Screening of crystals that contain molybdenum for a chosen mean nearest-neighbour distance

To find which of 12 crystals that contain molybdenum has a mean nearest-neighbour distance of 1.89 Å within 0.03 Å, I calculated the candidates one by one using SIESTA at the WC level.

The mean atomic mass of each candidate is already known and is listed below.

```
candidate,structure,mean atomic mass (u)
ZrHfMo4N6,P3m1,61.46
CrW2MoC4,Cm,70.46
Mo6O,P-31m,84.53
HfTiMoSi6,P2,54.54
MoSnO4F2,Pmmm,39.58
MoSi2,P6_222,50.71
TaCo6Mo,P4/mmm,78.81
HfMo2,cubic Laves,123.46
ZrMoN2,P-3m1,53.80
MoP,rock salt,63.46
TaNbMo2,P2/m,116.44
WMoSi2C4,P3m1,48.00
```

Among crystals that contain molybdenum, a higher mean atomic mass has mostly gone with a larger mean nearest-neighbour distance in earlier results. This guided the choice of candidates.

A first calculation for CrW2MoC4 gave 2.13 Å.

This is too high, so I turned to a crystal with a lower mean atomic mass: MoSi2, whose mean atomic mass is 50.71 u. It gave 2.56 Å.

Against expectation, MoSi2 moved the value away from the target, and the mean atomic mass is therefore not the whole story. As the result was above the target, the next candidate needed a lower mean atomic mass. MoSnO4F2, with 39.58 u, gave 1.91 Å.

With this result inside the tolerance, this crystal is the one sought, found after three runs.